## Screening point defects in crystals that contain lanthanum by substitution energy: a guide for beginners

Suppose we need a crystal with a substitution energy of 3.445 eV, within 0.200 eV, and we have 13 point defects in crystals that contain lanthanum to choose from. The substitution energy is calculated with SevenNet-l3i5 in SevenNet, one candidate at a time.

We can draw on earlier calculations here, since they give the change in volume per atom of every candidate. The table that follows summarizes them.

| candidate | crystal structure | defect | change in volume (%) |
|---|---|---|---|
| LaYAlGaO6 | R3 | Cd-doped, cell of 40 atoms | 5.335 |
| La6In2CO | P4/mmm | N-doped, cell of 40 atoms | 0.263 |
| LaCuSeO | P4/nmm | Zr-doped, cell of 32 atoms | -2.877 |
| LaY2N3 | P-3m1 | O-doped, cell of 24 atoms | -0.583 |
| Ba2LaNbO6 | C2/m | Cl-doped, cell of 30 atoms | 3.491 |
| LaNbO4 | I4_1/a | Ti-doped, cell of 24 atoms | -1.158 |
| La3SbO3 | C2/m | Si-doped, cell of 28 atoms | -1.253 |
| LaZnPO | P4/nmm | Bi-doped, −2.4% biaxial strain in the (001) plane, cell of 32 atoms | 3.197 |
| La2BiO2 | I4/mmm | F-doped, cell of 25 atoms | -0.435 |
| LaAlO3 | R-3c | Y-doped, cell of 40 atoms | -0.635 |
| LaB5C | P4mm | Si-doped, cell of 28 atoms | 4.362 |
| La3YO6 | P3m1 | As-doped, cell of 30 atoms | 7.197 |
| Ba2LaTaO6 | R-3 | Se-doped, cell of 30 atoms | 4.508 |

Earlier work on point defects in crystals that contain lanthanum shows a trend that helps here, since a larger change in volume per atom tends to come with a higher substitution energy. Following this trend, we can pick the next candidate more sensibly.

To get started, we calculate Ti-doped LaNbO4 and obtain 0.767 eV. To bring the value up toward the target, we pick a crystal with a larger change in volume per atom, namely Bi-doped LaZnPO with 3.197 %. It yields 3.384 eV. Since this result falls within the tolerance, we have found the crystal that matches 3.445 eV, after two runs.